**Candidate search by formation energy across crystals that contain zinc**

Question: which of 10 crystals that contain zinc has a formation energy of -1.7166 eV/atom, within 0.0500 eV/atom? The formation energy is calculated for one candidate at a time with PBEsol in VASP. Already available for all candidates is the mean atomic mass, shown below.

```
candidate,mean atomic mass (u)
Zn3CdTe3Se (P3m1),96
MgZnCdO3 (Cm),42
Mg2Zn2CdTe5 (I-4m2),93
ZnCu2PbS4 (Pmn2_1),66
ZnGeO3 (R-3),37
MgZn2Cd2HgO6 (Cm),56
ZnO (P4_2/mnm),41
MgHf2ZnAl8N12 (Cm),35
Zn2Cd2Se3S (Pm),78
LaMnZn2 (P4/mmm),81
```

As earlier results for crystals that contain zinc show, a higher mean atomic mass usually means a higher formation energy. Candidates are chosen with this in mind.

Zn3CdTe3Se was calculated first and gives -0.4085 eV/atom.

That is too high, so a crystal with a lower mean atomic mass is next: MgZnCdO3, with a mean atomic mass of 42 u. It gives -1.7287 eV/atom.

Target of -1.7166 eV/atom met. This crystal is the one the search was after.